### Picking from crystals of space group P3m1 by band gap

Search among 11 crystals of space group P3m1 for a band gap of 4.7 eV, tolerance 0.1 eV. Each candidate run separately with mBJ in VASP 6.6.1. Before these runs, all structures were relaxed with PBE.

Table of candidates with their known mean atomic mass:

```
candidate,mean atomic mass (u)
AlGa2As3,65.20
B3Sb2As,58.48
ZnCdHgSe3,102.55
AlGa2AsP2,50.55
ZnCdTeSe,96.09
Mg7ZnS8,30.75
GaInBN3,39.56
Zn6Hg2SeS7,68.55
ScGaN2,35.67
GaIn5N6,60.66
Hg3SeS2,124.14
```

For crystals of space group P3m1, a higher mean atomic mass mostly goes with a smaller band gap. That is from earlier results. We use it to pick the next candidate.

ScGaN2 first. Result: 3.4 eV. Under target, so lower mean atomic mass next. Candidate Mg7ZnS8, mean atomic mass 30.75 u. Result: 4.7 eV. So this crystal meets the target of 4.7 eV. Search finished after two runs.